A minimum direct gap of 5.263 eV, within 0.020 eV, is targeted for LuYTa2O8 (C2) by varying the biaxial strain in the (001) plane. All runs were made in VASP with mBJ. Prior to these calculations, the geometries were relaxed using another method, r2SCAN. Calculations can be carried out at -2.4, -1.2, 0, +1.2 and +2.4 % only.

The initial run was done at 0 % and yields 5.437 eV.

The value is above the target. Since a single run does not show which way to go, a second one was made at -2.4 %, giving 5.253 eV. The result is close enough to the target of 5.263 eV, and two runs were needed in total.